At which biaxial strain in the (0001) plane does the band gap of Al2O3 (R-3c) reach 6.235 eV, within 0.060 eV? I answer this with rSCAN calculations in GPAW. I used structures that had already been relaxed with PBE. Runs are available at -2, -1, 0, +1 and +2 % and at no other settings.

I start at 0 % and obtain 6.729 eV. Too high so far. I probe +1 % to see which way the value moves, and obtain 6.419 eV.

Drawing a straight line through the last two results puts the target near +1.6 %. At +2 %, the nearest setting, I obtain 6.111 eV. The search ends without a match. Results for +1 % and +2 %, adjacent settings, fall on either side of 6.235 eV, and both are outside the tolerance. +2 % comes closest at 6.111 eV. Interpolating linearly between them, I estimate the target setting at about +1.6 %.